The task is to pick from 11 crystals of three elements the one whose maximum zone-centre phonon frequency without LO shift comes within 30 cm⁻¹ of 135 cm⁻¹. Calculations with MACE-MPA-0 in MACE are run for one candidate at a time.

The mean atomic mass is already known for every candidate and is listed in the table below.

| candidate | structure | mean atomic mass (u) |
|---|---|---|
| Li2ZnSi3 | P3m1 | 27.25 |
| InBO3 | Pmmn | 34.73 |
| FeMoB | P-62m | 54.20 |
| CsTaCl3 | P6_3/mmc | 84.04 |
| BaAu4As2 | R-3m | 153.58 |
| GeSnTe2 | R-3m | 111.63 |
| FeSiAs | half-Heusler | 52.95 |
| Ba2CdO3 | Pnma | 72.51 |
| Al2Co3Au3 | Fmmm | 102.71 |
| Na6TeC | P-6m2 | 34.69 |
| Hf3Si3N8 | R3 | 52.27 |

For crystals of three elements, earlier results indicate that mean atomic mass and maximum zone-centre phonon frequency without LO shift mostly run against each other. A higher mean atomic mass tends to mean a smaller value of maximum zone-centre phonon frequency without LO shift, and we let this steer the search.

For InBO3, our first candidate, the result is 1482 cm⁻¹. We are above the target and therefore move to a higher mean atomic mass. For BaAu4As2, at 153.58 u, we find 123 cm⁻¹. We have therefore found the crystal we were looking for, after two runs in total.